The aim is to identify, among 16 crystals of space group Imm2 that contain selenium, one with a formation energy of -0.37 eV/atom (within 0.05 eV/atom), calculating candidates one after another with PBEsol in VASP 6.6.1.

The mean atomic mass is already known for every candidate and is listed below.

```
candidate      mean atomic mass (u)
CdHgPb6Te6Se2                 155.0
Zr2SeS3                        59.6
LaSc3Se6                       74.8
Hg5Te4Se                      159.2
Cd4HgTe4Se                    124.0
BeCd2SeS2                      62.8
Cd3TeSe2                      103.8
Zn2CdSe2S                      72.2
In4Cu4SeS7                     63.6
V2SeS                          53.2
Ga2SeS2                        56.5
Mg7Se6S                        48.3
Zn5TeSeS3                      63.0
Mg2HgTe2Se                     97.2
Ge2SnSeS2                      67.8
Zn5Te2Se2S                     77.2
```

For crystals of space group Imm2 that contain selenium, earlier results indicate that the formation energy is mostly higher where the mean atomic mass is higher. This relation was used to choose candidates.

For In4Cu4SeS7, the first candidate, the result is -0.49 eV/atom. Since the value is below the target, the next choice is Zn2CdSe2S, whose mean atomic mass is higher at 72.2 u. The result is -0.66 eV/atom. Contrary to the rule of thumb, the value for Zn2CdSe2S lies further from the target, which indicates that the mean atomic mass alone does not decide the outcome. Since the value falls short, a candidate with a higher mean atomic mass comes next. That is Mg2HgTe2Se (97.2 u), which gives -0.65 eV/atom. Since the value falls short, a candidate with a higher mean atomic mass comes next. That is Cd4HgTe4Se (124.0 u), which gives -0.35 eV/atom. This matches -0.37 eV/atom within the tolerance, and the search ends with this crystal.